## Finding the biaxial strain in the (0001) plane that gives WMoSe4 (P-3m1) a target minimum direct gap

For WMoSe4 (P-3m1) we ask which biaxial strain in the (0001) plane gives a minimum direct gap of 1.272 eV within 0.007 eV. The answer comes from a series of PBE calculations carried out in VASP. Keep in mind that the structures were not relaxed with the same method: the relaxation was done with PBE+D3(BJ). Only 0, +0.5, +1 and +1.5 % can be chosen as settings for a run.

We begin with 0 %, which gives 1.322 eV. The first run used a setting at one end of the range, and its value came out too high. That leaves only settings on one side, so the next run uses +1 %, which gives 1.222 eV. A linear estimate from the last two runs puts the target near +0.50 %. We run at +0.5 %, the closest available setting, and get 1.271 eV. This matches the target of 1.272 eV within the tolerance, so the search stops after three runs.